At what biaxial strain in the (001) plane does the in-plane stress of InCuSe2 (I-42d) come to 0.39 GPa, within 0.09 GPa? To answer this, we ran calculations with PBEsol in VASP at a sequence of settings. Only the settings -1.5, -0.75, +0.75 and +1.5 % were available for runs, and no values between them have been computed.

The first run, at +1.5 %, gave 0.90 GPa.

The value obtained so far was too high, and since more stretching needs more tensile stress, the search moved to +0.75 %, which gave 0.45 GPa.

Since this is within the tolerance, the search was complete.